### Band gap across crystals that contain aluminium: search for a target value

This search goes through 14 crystals that contain aluminium, calculating the band gap of each in turn with LDA in Quantum ESPRESSO 7.5, until one reaches 0.940 eV within 0.200 eV. All crystal structures had been relaxed with PBEsol before these calculations. Already known for every candidate is its mean atomic mass, given here.

```
candidate             mean atomic mass (u)
Al8Co3NiCu3Pt (Pmm2)                    52
AlIn3As4 (R3m)                          84
AlAgSe2 (I-42d)                         73
Al2O3 (R3m)                             20
Al2GaSb2As (Cm)                         74
KAlF4 (P4/mbm)                          24
AlAu2 (P6_3/mmc)                       140
Li2AlGaTe4 (I-4)                        78
YAl4InN6 (Cm)                           33
Al3GaO6 (R3)                            25
ScAl2BiO6 (R3)                          40
Al2GaBN4 (I-42m)                        24
NbAl5 (R-3c)                            38
TaAlGe2O6 (P4/mmm)                      45
```

For crystals that contain aluminium, a higher mean atomic mass has mostly gone with a smaller band gap in earlier results. The choice is guided by that. With AlAu2 as the starting point, the result is 0.000 eV. Since the result falls short of the target, AlIn3As4 follows, with a lower mean atomic mass of 84 u, and yields 0.000 eV. With the value too low, AlAgSe2 is tried next for its lower mean atomic mass of 73 u. Result: 0.939 eV. This crystal is the one sought, matching 0.940 eV. The search ends after three runs.